# Strain along the line at right angles to a shortest lattice vector under uniaxial stress needed for the target mean nearest-neighbour distance of SnO (single layer)

We look for the strain along the line at right angles to a shortest lattice vector under uniaxial stress at which SnO (single layer) has a mean nearest-neighbour distance of 2.2214 Å, within 0.0008 Å. All runs use PBEsol in VASP. Runs are possible only at 0, +0.8, +1.6 and +2.4 %.

At 0 %, the first run gives 2.2277 Å. Since the first run, at an extreme setting, came out too high, settings on only one side are left. Next: +1.6 %, giving 2.2192 Å. The target lies between the results at 0 % and +1.6 %, so the next run is at +0.8 %, between them. It gives 2.2233 Å. Neither +0.8 % nor +1.6 %, adjacent among the available settings, comes within tolerance of the target, although 2.2214 Å lies between their results. The nearer one is +0.8 % (2.2233 Å). Interpolating linearly, the target would be reached at about +1.17 %.

The table lists every run above in the order it was made.

```
strain (%)  mean nearest-neighbour distance (Å)
0                                        2.2277
1.6                                      2.2192
0.8                                      2.2233
```